Among crystals of space group I4/mmm, a crystal with the wanted Debye temperature

The question for this entry: which of 13 crystals of space group I4/mmm has a Debye temperature of 865.41 K, within 20.00 K? We calculate the Debye temperature with SevenNet-l3i5 in SevenNet, one candidate at a time.

The table below lists the mean atomic mass of each candidate, which is already known.

\begin{tabular}{lr}
\hline
candidate & mean atomic mass (u) \\
\hline
TiIn2Co5N2 & 60 \\
Mg3Cu2O5 & 28 \\
Co2NiCu & 60 \\
Zr4TaC5 & 61 \\
Ni2RuSi6 & 43 \\
Na2CuO2 & 28 \\
Ca5Se4O & 53 \\
Cu2Pt2Te3S & 117 \\
Fe2Ni & 57 \\
NbPt8 & 184 \\
LiTlAg2 & 107 \\
Sc2AlN3 & 26 \\
Sr5Ca3 & 70 \\
\hline
\end{tabular}

To pick candidates we lean on earlier results for crystals of space group I4/mmm: those with a higher mean atomic mass mostly have a lower Debye temperature.

1. First up is Na2CuO2, with a result of 359.21 K.
2. That is too low, so next we take a crystal with a lower mean atomic mass: Sc2AlN3, whose mean atomic mass is 26 u. It gives 863.40 K.

The result lies within the tolerance, so this crystal is the one we wanted.